Which of these 10 films that contain molybdenum has a density of states near the Fermi level of 0.546 states/eV per atom, within 0.030 states/eV per atom? We find out by running PBEsol in Quantum ESPRESSO on one candidate at a time.

The table below collects the mean nearest-neighbour distance of each candidate, as earlier calculations give it.

| candidate | crystal structure | film | mean nearest-neighbour distance (Å) |
|---|---|---|---|
| NiMo2(101) | I4/mcm | 7.4 Å | 2.4139 |
| TaMo(100) | Cmmm | 11.2 Å | 2.6765 |
| WMo(100) | Cmmm | 7.9 Å | 2.6382 |
| TiMoSi2(010) | P2_1/m | 4.0 Å | 2.5113 |
| WMoN2(11-20) | P3m1 | 8.7 Å | 1.9789 |
| TaNbW2Mo2(010) | Amm2 | 6.8 Å | 2.7074 |
| Nb2WMo(010) | Cmmm | 4.5 Å | 2.6175 |
| Nb2Mo3(110) | I4/mmm | 4.5 Å | 2.5540 |
| HfMoN2(11-20) | P-6m2 | 7.3 Å | 2.0984 |
| MoP2(100) | C2/m | 14.7 Å | 2.3909 |

Among films that contain molybdenum, a larger mean nearest-neighbour distance mostly goes with a higher density of states near the Fermi level, judging by earlier results. That guides our choice here.

Our first calculation, for Nb2Mo3(110), gives a density of states near the Fermi level of 1.217 states/eV per atom. The result is above the target, so we go for a smaller mean nearest-neighbour distance. With HfMoN2(11-20), at 2.0984 Å, we get 0.545 states/eV per atom. Here we find it: this is the crystal we are after.